The goal is a lattice parameter c of 10.23 Å for Cu3SbS4 (I-42m), with a tolerance of 0.02 Å. We vary the pressure and calculate each case with PBEsol in the unnamed plane-wave code. Only a fixed set of settings can be run: 0, 4, 8 and 12 GPa.

Our first run is at 0 GPa. It yields 10.64 Å. Here the result is too high. Since pressure usually shortens the lattice parameters, we can tell where to look rather than guess. The next run uses 8 GPa, and it yields 10.35 Å.

A straight line through the last two runs reaches the target at about 11.3 GPa. The nearest available setting is 12 GPa, which gives 10.23 Å. That value is near enough to the target, so we stop after three runs.